### A search for a given electron affinity among films that contain aluminium

In this exercise, the electron affinity of 11 films that contain aluminium is calculated one at a time with PBEsol in the unnamed plane-wave code until one comes within 0.070 eV of 3.053 eV. The table below lists the band gap of every candidate, taken from earlier calculations.

| candidate | crystal structure | film | band gap (eV) |
|---|---|---|---|
| Al5GaN6(10-10) | P31m | 9.4 Å | 2.82 |
| AlIn4As3P2(100) | I-4m2 | 8.4 Å | 1.09 |
| Mg2AlAgS4(100) | I-42m | 14.2 Å | 1.57 |
| AlGaIn3As5(010) | Cm | 6.3 Å | 0.34 |
| AlIn2Cu3O6(010) | C2/m | 4.7 Å | 0.33 |
| Li3Al2GaO6(010) | C2/m | 8.5 Å | 3.43 |
| AlB2PN2(100) | Imm2 | 5.1 Å | 0.65 |
| Al4SbP3(11-20) | R3m | 8.0 Å | 0.80 |
| AlIn2Sb2As(11-20) | P3m1 | 6.6 Å | 0.28 |
| AlGa3As2P2(010) | Cm | 7.9 Å | 1.04 |
| AlGa2InSb4(11-20) | R3m | 4.4 Å | 1.09 |

Among films that contain aluminium, earlier results show that a larger band gap mostly goes with a smaller electron affinity. We use this to choose the next candidate.

1. The search begins with AlIn4As3P2(100), whose electron affinity is 3.992 eV.
2. Since the result is too high, we pick a crystal with a larger band gap, namely Al5GaN6(10-10) (2.82 eV), and get 3.070 eV.

Since the result lies within the tolerance, the search is over and this crystal is the one sought.